### SnC (zinc blende): solving for the thickness of a hydrogen-capped film with (110) faces at a given band gap

For SnC (zinc blende), which thickness of a hydrogen-capped film with (110) faces brings the band gap to 2.24 eV, within 0.06 eV? Each trial is a PBEsol calculation in VASP 6.6.1. The available settings are 3.6, 5.3, 7.1 and 8.9 Å. There are no runs at any other setting.

We start at 3.6 Å. That gives 2.93 eV.

Too high at an extreme setting means the search can only move one way. The next run uses 7.1 Å and returns 2.10 eV.

The results at 3.6 Å and 7.1 Å bracket the target. We try 5.3 Å, which lies between them: 2.24 eV.

So 5.3 Å is the answer, with 2.24 eV. We needed three runs.

All runs so far, in the sequence in which they were made, are collected below.

\begin{tabular}{lr}
\hline
thickness (Å) & band gap (eV) \\
\hline
3.6 & 2.93 \\
7.1 & 2.10 \\
5.3 & 2.24 \\
\hline
\end{tabular}